Which of 13 crystals of space group Imma has a volume per atom of 11.86 Å³, within 0.30 Å³? The volume per atom is calculated with PBEsol in Quantum ESPRESSO 7.5, one candidate at a time. The candidates, with their known mean atomic mass:

```
candidate  mean atomic mass (u)
Fe2PS5                     37.9
AlCuPt                     95.2
Si2C                       22.7
ZrVRe                     109.5
LaGaO3                     51.3
AlGaO3                     28.9
MnFeNiO4                   33.4
Ca3GeS                     45.0
Be4SO3                     14.5
LiVCuO4                    26.5
HfVRe                     138.5
SrHfO3                     62.8
ZrSi2N4                    29.1
```

In earlier results for crystals of space group Imma, the volume per atom is mostly larger where the mean atomic mass is higher. Candidates are chosen accordingly.

The first candidate is Be4SO3, with a volume per atom of 8.91 Å³. Since the value is too low, the search moves to a higher mean atomic mass: Fe2PS5 (37.9 u), giving 16.96 Å³. A linear estimate from the last two results places the target near a mean atomic mass of 23.1 u. The closest remaining candidate is Si2C, at 22.7 u, giving 12.09 Å³. The result is within the tolerance, and this crystal is the one sought.